**Using the biaxial strain in the (001) plane to reach a target volume per atom for Ag2Se (antifluorite)**

The task: find the biaxial strain in the (001) plane at which Ag2Se (antifluorite) has a volume per atom of 22.20 Å³, give or take 0.01 Å³. Calculations with PBE, run in GPAW, will answer it. You cannot pick any value you like here. Runs are possible at -2.4, -1.2, 0, +1.2 and +2.4 %, and at no other settings.

Our first try is at 0 %, and it gives 22.27 Å³.

So far the value is too high. Since stretching a crystal usually gives it more volume, the next setting should lie on the side this points to, so we try -2.4 %. It gives 22.19 Å³.

That is within the tolerance of the target, so the search is finished.